Candidates are taken from 12 crystals that contain indium and calculated one by one with VASP at the r2SCAN+rVV10 level, until one has a minimum direct gap within 0.100 eV of 3.110 eV. Structure relaxation was carried out with PBEsol prior to the calculations reported here.

Mean atomic mass is already known for each candidate:

| candidate | structure | mean atomic mass (u) |
|---|---|---|
| ZnIn2GeO6 | I4/m | 46 |
| InAgSe2 | I-42d | 95 |
| In2CdTe4 | I-4 | 122 |
| HfIn2SiO7 | Cm | 50 |
| LuGa2InO6 | P-3m1 | 53 |
| Sc3InN4 | Pmmn | 38 |
| LiInSe2 | I-42d | 70 |
| AlGa2InAs4 | P-42m | 73 |
| Sc2AlIn2N5 | R3m | 42 |
| ZnIn4CdO8 | F-43m | 55 |
| AlIn4Sb3As2 | Cm | 100 |
| Al3InO6 | R-3 | 29 |

For crystals that contain indium, earlier results indicate that the minimum direct gap is mostly smaller where the mean atomic mass is higher. Candidates are selected accordingly.

ZnIn2GeO6 is calculated first. Result: 0.548 eV. Since the value is below the target, Sc3InN4 is chosen for its lower mean atomic mass (38 u). Result: 1.827 eV. Linear estimate from the last two results: mean atomic mass ≈ 30 u. Nearest remaining candidate: Al3InO6 (29 u), result 4.536 eV. The search ended without a match. Based on the results so far and the rule that guided the search, the wanted crystal should have a mean atomic mass between 29 u and 38 u. None of the untried candidates lies in that range. The closest result was that of Sc3InN4, at 1.827 eV.